**The thickness of a film with (110) faces that gives RuGe (CsCl type) a chosen surface energy**

For RuGe (CsCl type), the aim is to locate the thickness of a film with (110) faces at which the surface energy equals 1.40 J/m² within 0.01 J/m². The runs below were done with PBE in Quantum ESPRESSO. For this question the available runs cover 4.3, 8.6, 12.9 and 17.2 Å only.

The first run, at 12.9 Å, gives 1.29 J/m². This is too low, and since a single run does not show which way to go, a second one is made at 8.6 Å, giving 1.30 J/m².

That moved toward the target without reaching it. Going further, to 4.3 Å, gives 1.40 J/m². The result lies within the allowed deviation from the target, so the search ends after three runs.